**Control of electronic permittivity in TiO2 (P4_2/mnm) by strain along [110] under uniaxial stress**

In this example, runs with PBEsol in Quantum ESPRESSO 7.5 are made at different settings of strain along [110] under uniaxial stress until the electronic permittivity of TiO2 (P4_2/mnm) lies within 0.01 of 7.74. Only the settings 0, +1.5, +3 and +4.5 % can be computed.

The search starts at +3 %. The result there is 7.79. The target is lower than this. A second run, at +1.5 %, is needed to see in which direction to proceed, and it gives 7.83. A straight line through the last two runs reaches the target at about +4.9 %. The nearest available setting is +4.5 %, which gives 7.74. Since this value is within the tolerance, no further run is needed. In total, the search took three runs.